In this exercise, the defect formation energy of 13 point defects in crystals that contain copper is calculated candidate by candidate with PBE in the unnamed plane-wave code, until one is found at -0.5 eV within 0.1 eV. The table below lists the maximum shift of a host atom of the candidates, as obtained in earlier calculations.

| candidate | crystal structure | defect | max. shift of a host atom (Å) |
|---|---|---|---|
| Cu3Se2 | P-42_1m | Cu vacancy (7-fold site), cell of 29 atoms | 0.09 |
| Sr2CuO3 | Immm | Sr interstitial, cell of 31 atoms | 1.16 |
| AlCu3 | Fm-3m | Al-on-Cu antisite (next to 8 Cu), cell of 32 atoms | 0.04 |
| Al4CoCu2Ir | Cmm2 | Ir-on-Cu antisite, cell of 32 atoms | 0.09 |
| Cr4AlCuS8 | F-43m | Cu-on-S antisite (next to 1 Al and 3 Cr), cell of 28 atoms | 0.13 |
| CuAg2Mo2 | I4mm | Ag-on-Cu antisite, cell of 25 atoms | 0.07 |
| Al2CoCu | P4/mmm | Al-on-Cu antisite, cell of 32 atoms | 0.11 |
| FeCu2GeS4 | I-42m | Fe-on-Ge antisite, cell of 32 atoms | 0.04 |
| ZnCdCu2F8 | Cccm | Zn interstitial, cell of 25 atoms | 0.84 |
| SrCaCu10 | P6/mmm | Ca-on-Cu antisite (site 1 of 3), cell of 36 atoms | 0.19 |
| CaLaCu4Ge4 | C2/m | La interstitial, cell of 31 atoms | 4.25 |
| Cu2ZnSnS4 | I-4 | Sn-on-S antisite, cell of 32 atoms | 0.51 |
| Cu2H | R-3m | H vacancy, cell of 35 atoms | 0.04 |

Earlier results for point defects in crystals that contain copper show that those with a larger maximum shift of a host atom mostly have a higher defect formation energy as well. This guides the choice of the next candidate. The search starts at the Ca-on-Cu antisite in SrCaCu10, whose calculated defect formation energy is 1.5 eV. The result exceeds the target. We therefore turn to the Al-on-Cu antisite in AlCu3, whose maximum shift of a host atom is smaller at 0.04 Å, and obtain -0.5 eV. The value is within the tolerance of the target, and this crystal is the one sought.